Question: at which biaxial strain in the (11-20) plane does the in-plane stress of GeSnSe2 (R-3m) reach −3.592 GPa, within 0.300 GPa? Answered with PBE calculations in GPAW. Runs are limited to -3, -1.5, +1.5 and +3 %.

The first run, at +1.5 %, gives 1.561 GPa. So far the result is too high. Because more stretching needs more tensile stress, the search moves to −3 %. The result there is −3.682 GPa.

This is within the tolerance, so the search ends. Between the runs, an interpolation puts exactly −3.592 GPa at about −2.92 %.